I search for the biaxial strain in the (001) plane at which the volume per atom of Hf2TiSiO8 (Cmm2) comes to 10.947 Å³, accepting a deviation of 0.030 Å³. Each run is a SevenNet-0 calculation in SevenNet. Runs are only possible at -3, -2, -1 and 0 %.

Starting at 0 %, I get 11.002 Å³. The result is too high. I know that stretching a crystal usually gives it more volume, so the next setting is −2 %. It gives 10.715 Å³.

The target lies between the results at −2 % and 0 %, so I try −1 %, which lies between them. It gives 10.856 Å³. Between the neighbouring settings −1 % and 0 % the result passes the target of 10.947 Å³, but neither comes close enough. The nearest is 0 % at 11.002 Å³. Interpolating linearly, I estimate the target would be reached at about −0.4 %.